For TiN (rock salt), the biaxial strain in the (001) plane is varied until the density lies within 0.01 g/cm³ of 5.40 g/cm³. The density at each setting is calculated with PBEsol in VASP 6.6.1. Runs are available only at -0.75, 0, +0.75 and +1.5 %.

A first calculation at 0 % yields 5.52 g/cm³. The current value is too high, and stretching a crystal usually lowers its density. This points to +0.75 % as the next setting. It gives 5.46 g/cm³. A straight line through the last two runs reaches the target at about +1.50 %. The nearest available setting, +1.5 %, gives 5.39 g/cm³. This is within the tolerance, and the search ends.